**Screening crystals that contain vanadium by formation energy**

Among 14 crystals that contain vanadium, we seek one with a formation energy of -0.6846 eV/atom within 0.0300 eV/atom. The calculations use PBE+D3(BJ) as implemented in VASP, one candidate at a time.

Known values of the mean nearest-neighbour distance, from earlier calculations, are listed for each candidate in the table.

```
candidate         mean nearest-neighbour distance (Å)
VPt3S8 (P2/m)                                  2.3828
VSe2 (P6_3/mmc)                                2.4785
VSeS (P6_3mc)                                  2.3830
VPtS4 (P2/m)                                   2.3724
VS2 (R-3m)                                     2.3318
VSnTe4 (P3m1)                                  2.8333
VSbF8 (C2/m)                                   1.9098
VInAs2I2 (Cm)                                  2.6160
ZrHfV2Te8 (P2/m)                               2.7824
TaVSnS6 (P312)                                 2.4323
VAlAs2I2 (Amm2)                                2.6745
VSe2 (CdI2 type)                               2.4697
VInP2Br2 (Pm)                                  2.5049
VBiBr2N2 (Amm2)                                2.4349
```

Among crystals that contain vanadium, those with a larger mean nearest-neighbour distance mostly have a higher formation energy, according to earlier results. The search uses this trend.

1. The first candidate is VInAs2I2. Its formation energy comes out as -0.2365 eV/atom.
2. The value lies above the target, so we move to a smaller mean nearest-neighbour distance. VSe2 (P6_3/mmc) has 2.4785 Å and gives -0.6918 eV/atom.

It matches -0.6846 eV/atom within the tolerance. The search ends after two runs.